## Finding the biaxial strain in the (10-10) plane that gives Rh2O3 (R-3c) a wanted density

At which biaxial strain in the (10-10) plane does the density of Rh2O3 (R-3c) reach 7.887 g/cm³, within 0.005 g/cm³? This is answered with PBEsol calculations in GPAW. Possible runs are restricted to the settings 0, +0.5, +1 and +1.5 %.

The first run, at +0.5 %, gives 7.920 g/cm³. The value so far is too high. Since stretching a crystal usually lowers its density, the next setting should lie on the side that corrects this, so the next run uses +1 %. It gives 7.885 g/cm³. The result falls within the tolerance. No further runs are needed.